At which biaxial strain in the (001) plane does the volume per atom of AgAuS (Fddd) come to 20.092 Å³, within 0.006 Å³? PBEsol calculations in VASP 6.6.1 were used to find out. Runs were restricted to -2.4, -1.2, 0, +1.2 and +2.4 %.

Run one was done at 0 % and gave 20.149 Å³. It was known that stretching a crystal usually gives it more volume. As the current value was too high, the search moved to -1.2 %, which gave 20.108 Å³. The last step went the right way but not far enough, so the next run was at -2.4 %. It gave 20.078 Å³. Although 20.092 Å³ fell between the results for -2.4 % and -1.2 %, neither was within the tolerance, and these two settings were adjacent. The closest run was -2.4 %, which gave 20.078 Å³. By linear interpolation, the target corresponded to about -1.8 %.